At which strain along [110] under uniaxial stress does the volume per atom of AlGa2InAs4 (P-4m2) reach 24.93 Å³, within 0.01 Å³? Calculations with MACE-MPA-0 in MACE are used to find out. Only the settings -2.25, -1.5, -0.75 and 0 % can be computed.

The first run, at 0 %, gives 25.07 Å³.

The value so far is too high. Since stretching a crystal usually gives it more volume, the next setting is -0.75 %. It gives 25.02 Å³.

A linear estimate from the last two results puts the target near -2.10 %. The closest setting available, -2.25 %, gives 24.94 Å³.

With the target at 24.93 Å³, the result falls within the tolerance. The search therefore stops.